Search for a target mean nearest-neighbour distance among crystals that contain lithium

To find which of 13 crystals that contain lithium has a mean nearest-neighbour distance of 2.56 Å within 0.03 Å, candidates are calculated singly with PET-OMAD-S in UPET. Below, each candidate is listed with its known mean atomic mass.

| candidate | mean atomic mass (u) |
|---|---|
| LiBr (wurtzite) | 43 |
| NaCa6LiN2 (P-6m2) | 30 |
| Li2TlCd (F-43m) | 83 |
| LiLaPbP2 (Pmmm) | 83 |
| LiNbO3 (R-3c) | 30 |
| LiTi4CuS8 (F-43m) | 37 |
| LiSiGe (R3m) | 36 |
| Li7NbO6 (R3) | 17 |
| Li2BrCl (Amm2) | 32 |
| LiTiRh2 (Heusler) | 65 |
| Li2Bi2Se3S (Imm2) | 88 |
| LiIn2AgS4 (I-4) | 59 |
| Li7BiO6 (R3) | 25 |

Earlier results for crystals that contain lithium show that those with a higher mean atomic mass mostly have a larger mean nearest-neighbour distance. This trend guided the choice of candidates.

Li2Bi2Se3S comes first and gives a mean nearest-neighbour distance of 2.76 Å.

The target lies below this value, so LiTiRh2, at a lower mean atomic mass of 65 u, is calculated next: 2.57 Å.

The crystal matches the target of 2.56 Å. The search ends after two runs.